The band gap of 10 sheets that contain bromine is to be calculated with r2SCAN in VASP 6.6.1, one candidate at a time, until one meets 2.7 eV within 0.1 eV. For each candidate, the mean nearest-neighbour distance has already been calculated, and these values are collected in the following table.

| candidate | mean nearest-neighbour distance (Å) |
|---|---|
| CoBrCl | 2.49 |
| V2Br3ClF2 | 2.23 |
| CrBr3 | 2.51 |
| Zn3NiBr8 | 2.59 |
| ZnCoBr4 | 2.60 |
| Cr2Br3Cl3 | 2.41 |
| CuBrCl | 2.32 |
| SnIBr | 3.07 |
| GeBr2 | 2.82 |
| Cr2IBr3Cl2 | 2.46 |

For sheets that contain bromine, earlier results indicate that the band gap is mostly larger where the mean nearest-neighbour distance is larger, and the search made use of this.

Starting with CoBrCl, the calculated band gap is 1.4 eV.

The value falls short of the target, so the next candidate has a larger mean nearest-neighbour distance. This is GeBr2, with 2.82 Å, and it gives 2.7 eV.

This is the crystal that was sought, and the search ends here.